We want the biaxial strain in the (0001) plane that brings the strain normal to the plane of In4AsP3 (R3m) to -1.22 %, to within 0.10 %. Calculations with PBEsol in VASP are used to find it. In this workflow the setting can take the values -2, -1, +1 and +2 % and nothing in between.

We start at +1 % and obtain -0.60 %.

The current value is too high. Since a crystal that is stretched in a plane usually gets thinner across it, the next setting has to lie on the side that corrects this, which is +2 %. It gives -1.18 %.

That is close enough to -1.22 % to fall within the tolerance, and the search stops after two runs.